So here's the problem: of 14 point defects in crystals that contain magnesium, which one has a substitution energy of -1.7 eV, to within 0.3 eV? We'll compute the substitution energy one candidate at a time, with r2SCAN in VASP.

From earlier calculations, we already know the change in volume per atom of each candidate:

| candidate | crystal structure | defect | change in volume (%) |
|---|---|---|---|
| MgZn2O3 | P3m1 | H-doped, cell of 24 atoms | 2.1 |
| MgGeO3 | R-3 | In-doped, cell of 40 atoms | 3.5 |
| Mg | fcc | Li-doped, cell of 27 atoms | -0.6 |
| CaMg2Bi2 | P-3m1 | Sn-doped, cell of 30 atoms | -0.4 |
| MgZn2CdO4 | Amm2 | Ga-doped, cell of 32 atoms | -1.9 |
| MgHgSe2 | P6_3mc | Br-doped, cell of 32 atoms | 2.5 |
| Mg3MoN4 | Pmn2_1 | Ag-doped, cell of 32 atoms | 1.3 |
| MgZnGeO4 | Imma | Cu-doped, cell of 28 atoms | -0.2 |
| MgSnSb2 | R3m | In-doped, cell of 28 atoms | -0.1 |
| MgSiN2 | R-3m | Au-doped, cell of 28 atoms | 4.1 |
| MgMnO2 | C2/m | Fe-doped, cell of 32 atoms | -0.5 |
| BaMg2 | P6_3/mmc | Sr-doped, cell of 36 atoms | -0.6 |
| MgCr5Se8 | F-43m | Cl-doped, cell of 28 atoms | 0.5 |
| MgGeP2 | I-42d | Al-doped, cell of 32 atoms | 0.2 |

We can lean on what is known for point defects in crystals that contain magnesium. There, those with a larger change in volume per atom have mostly shown a higher substitution energy, and this guides the choice.

The first candidate is Cu-doped MgZnGeO4, which gives 2.1 eV.

The result is above the target, so we pick a crystal with a smaller change in volume per atom, namely Ga-doped MgZn2CdO4 at -1.9 %, and get -1.6 eV.

This is close enough to the target of -1.7 eV, so the search can stop with this crystal.